Using PBE in the unnamed code, I went through 11 films with (11-20) faces one at a time to find one with a surface energy of 0.49 J/m², allowing 0.09 J/m². The mean nearest-neighbour distance of each candidate was already known from earlier calculations:

```
candidate        crystal structure    film  mean nearest-neighbour distance (Å)
TiTaAlC(11-20)               P-3m1   7.7 Å                               2.2614
GaIn3As4(11-20)                R3m  10.8 Å                               2.5907
MgCdSe2(11-20)                 R3m   4.3 Å                               2.5419
CoPtSi4(11-20)                R-3m   7.8 Å                               2.3491
In4SbAs3(11-20)               P3m1  11.1 Å                               2.6825
TaMoCN(11-20)                 P3m1   4.4 Å                               2.1021
GaAlP2(11-20)                  R3m   9.7 Å                               2.3599
HfTiSbP(11-20)              P6_3mc   3.7 Å                               2.5225
CoAg(11-20)                   R-3m   9.5 Å                               2.5273
GaAlSb2(11-20)                 R3m  11.0 Å                               2.6769
SnPbSe2(11-20)                R-3m  13.0 Å                               2.8357
```

Among films with (11-20) faces, earlier results showed mean nearest-neighbour distance and surface energy mostly moving in opposite directions: a larger mean nearest-neighbour distance usually meant a lower surface energy. This guided the choice.

The search began with CoAg(11-20), for which I got 1.02 J/m².

That was too high, so I took a crystal with a larger mean nearest-neighbour distance next: GaAlSb2(11-20), with a mean nearest-neighbour distance of 2.6769 Å. It gave 0.51 J/m².

The result was within the tolerance, so the search among the crystals ended here after two runs.